Which of 12 films with (11-20) faces that contain nitrogen has a band gap of 3.195 eV, within 0.090 eV? To find out, we calculate the band gap for one candidate after another with LDA in CP2K.

The table below collects the mean nearest-neighbour distance for every candidate, taken from earlier calculations.

| candidate | crystal structure | film | mean nearest-neighbour distance (Å) |
|---|---|---|---|
| Al5Ga3B2N10(11-20) | – | 8 Å, B at the surface | 1.7251 |
| AlGaB2N4(11-20) | P3m1 | 7.2 Å | 1.5882 |
| AlGaPN(11-20) | R3m | 3.5 Å | 1.9238 |
| AlN(11-20) | wurtzite | 9.3 Å | 1.8235 |
| VN(11-20) | WC type | 8.1 Å | 1.9644 |
| GaAlN2(11-20) | – | 8 Å, Ga at the surface | 1.8519 |
| Sc2Al5Ga3N10(11-20) | – | 8 Å, Sc at the surface | 1.8723 |
| Ca2IN(11-20) | R-3m | 3.8 Å | 2.4469 |
| MgSnN2(11-20) | R3m | 6.8 Å | 1.9796 |
| Al2PN(11-20) | P3m1 | 8.7 Å | 1.9604 |
| Zn7Al7P5S7N2(11-20) | – | 13 Å, N at the surface | 2.1775 |
| Al5Ga3In2N10(11-20) | – | 8 Å, In at the surface | 1.8736 |

Earlier results for films with (11-20) faces that contain nitrogen show that those with a larger mean nearest-neighbour distance mostly have a smaller band gap, and this guides which candidate to try next. For Zn7Al7P5S7N2(11-20), the first candidate, the calculation yields 1.641 eV. Below target. A candidate with a smaller mean nearest-neighbour distance is taken: AlN(11-20), mean nearest-neighbour distance = 1.8235 Å, giving 3.249 eV. Since the result agrees with the target value, 3.195 eV, within the tolerance, this is the crystal we wanted.